Target: a volume per atom of 11.412 Å³ for LiGaPdF6 (P-31c), within 0.010 Å³, set by biaxial strain in the (0001) plane. Runs use PBEsol in VASP. Runs can be performed at -1, 0, +1 and +2 % and at no other setting.

A first run at 0 % yields 11.327 Å³. The value so far is too low. Since stretching a crystal usually gives it more volume, the next setting is +1 %, which gives 11.411 Å³. The target 11.412 Å³ is met within the tolerance, which ends the search after two runs.